### Finding the wanted degree of spin polarisation near the Fermi level among crystals of space group R3

The task is to find, among 9 crystals of space group R3, a crystal with a degree of spin polarisation near the Fermi level of 95.9 %, to within 2.0 %. Each candidate is calculated separately with PBEsol in SIESTA.

Previous calculations provide the volume per atom of each candidate. The table lists them.

```
candidate  volume per atom (Å³)
InCo4Ge3                  12.95
ZnCo4Ge3                  12.02
Al2RuBiO6                 10.52
Fe2RuBiO6                 11.37
LaFe2SbO6                 11.41
ScAl2RuO6                  9.79
AlCo4Ge3                  11.96
TiFe3O6                    9.68
GaCo4Ge3                  12.06
```

Earlier results for crystals of space group R3 show that those with a larger volume per atom mostly have a lower degree of spin polarisation near the Fermi level. This guides the choice of the next candidate. The search begins with AlCo4Ge3, which gives 50.8 %. Since the value is below the target, the next choice is ScAl2RuO6, whose volume per atom is smaller at 9.79 Å³. The result is 99.5 %. This is too high, so the next candidate has a larger volume per atom: Al2RuBiO6, with 10.52 Å³. It gives 94.1 %. With this result the target of 95.9 % is met, and the search among the crystals is complete.